# Screening crystals of four elements for a target minimum direct gap

Here we search 11 crystals of four elements for a minimum direct gap of 0.89 eV, allowing 0.10 eV either way. Every calculation is an r2SCAN run in GPAW, made for one candidate before moving on.

From earlier calculations, the formation energy of each candidate is already known, as listed below.

| candidate | structure | formation energy (eV/atom) |
|---|---|---|
| K2CdSiS4 | I-42m | -1.041 |
| Sr3Zr2HfO9 | Cmmm | -3.576 |
| Ba2SrTi3O9 | Cmmm | -3.386 |
| Mg3Zn3In4N8 | C2 | -0.136 |
| CaMgNF | I-4m2 | -2.000 |
| Ti2SiGeO8 | C2/m | -2.764 |
| AlGa2As2P | I-4m2 | -0.524 |
| Sr3ZrHf2O9 | P4/mmm | -3.593 |
| ZrBN2Cl | I-4m2 | -1.363 |
| ZnPbTeS | R3m | -0.490 |
| ZrTiSn2O6 | P4/mmm | -2.394 |

Previous results for crystals of four elements suggest that a higher formation energy generally accompanies a smaller minimum direct gap. The choice of candidate is guided by this.

Take Sr3Zr2HfO9 first. Its calculated minimum direct gap is 4.31 eV. To bring the value down, we move to Mg3Zn3In4N8, whose formation energy of -0.136 eV/atom is higher. Its result is 0.30 eV. The straight line through the last pair of results reaches the target at a formation energy of about -0.642 eV/atom. We therefore take AlGa2As2P, whose formation energy is -0.524 eV/atom, and find 1.81 eV. Drawing a straight line through the two most recent results, we expect the target near a formation energy of -0.288 eV/atom. The closest remaining candidate is ZnPbTeS, at -0.490 eV/atom, which yields 1.62 eV. The search closes without a result. Both the rule used to choose candidates and the values computed so far point to a formation energy in the interval from -0.490 eV/atom to -0.136 eV/atom, and no candidate left untested lies in it. Of the crystals examined, Mg3Zn3In4N8 came closest, at 0.30 eV.